Screening crystals of space group P-1 by Young's modulus

This part of the data set looks for a crystal among 12 crystals of space group P-1 whose Young's modulus is 135.7 GPa, to within 8.0 GPa. Candidates are calculated one after the other with SevenNet-0 in SevenNet. The table below shows the formation energy of every candidate, as known from earlier calculations.

```
candidate	formation energy (eV/atom)
ZrTi2NbO8	-2.97
Sr5Sb2PO12	-2.22
LaMnCrIr2As12	-0.47
ZrHfSn2O8	-2.55
ZnGe2O5	-1.59
LaLuTa2O8	-3.29
Sr4HfNb3O12	-2.93
Nb4S5O5	-1.49
SrGe2O5	-2.09
Na3Y3Se2S4	-1.81
HfSi2GeO8	-2.52
YSc6GaN8	-1.67
```

Since earlier results for crystals of space group P-1 show that those with a higher formation energy mostly have a lower Young's modulus, the formation energy served as a guide in choosing the next candidate. Calculating Na3Y3Se2S4 first yields a Young's modulus of 57.3 GPa. That result is too low, so the next candidate is a crystal with a lower formation energy: HfSi2GeO8, whose formation energy is -2.52 eV/atom. It gives 330.6 GPa. Drawing a straight line through the two most recent results places the target near a formation energy of -2.01 eV/atom. The nearest remaining candidate is SrGe2O5 (-2.09 eV/atom), which yields 115.7 GPa. From a straight line through the previous two points, the target should correspond to a formation energy of about -2.13 eV/atom. The candidate nearest to this is Sr5Sb2PO12, with -2.22 eV/atom, which gives 130.3 GPa. That result matches the target of 135.7 GPa, so this crystal is the one that was sought.